# The density of Ga3InSe2S2 (P3m1) as a function of biaxial strain in the (0001) plane

I now ask what biaxial strain in the (0001) plane brings the density of Ga3InSe2S2 (P3m1) to 4.55 g/cm³, allowing a tolerance of 0.01 g/cm³. To find out, I carried out a series of PET-OMat-S+D3(BJ) calculations in UPET. Calculations are available only at the following settings: 0, +1, +2 and +3 %.

At 0 %, the starting point, the result is 4.69 g/cm³. The value so far is too high. Since stretching a crystal usually lowers its density, I move to +1 %, which gives 4.62 g/cm³. A linear estimate from the last two results places the target near +2.0 %. I therefore ran at +2 %, the closest setting available, which gives 4.55 g/cm³. This lies within the tolerance of the target, so I end the search here, after three runs.

The following table gathers the runs described above in the order in which they were made.

| strain (%) | density (g/cm³) |
|---|---|
| 0 | 4.69 |
| 1 | 4.62 |
| 2 | 4.55 |